The aim here is to find the biaxial strain in the (0001) plane at which ZnCdTe2 (P3m1) has a mean nearest-neighbour distance of 2.731 Å to within 0.001 Å. We address this with MACE-MPA-0+D3(BJ) in MACE. Runs are available at -0.8, 0, +0.8 and +1.6 % and at no other settings.

The first run, at 0 %, gives 2.717 Å. The value so far is too low. Since stretching a crystal usually moves its atoms apart, the next run moved to +1.6 %, which gave 2.731 Å. This meets the target of 2.731 Å within the tolerance, which concludes the search.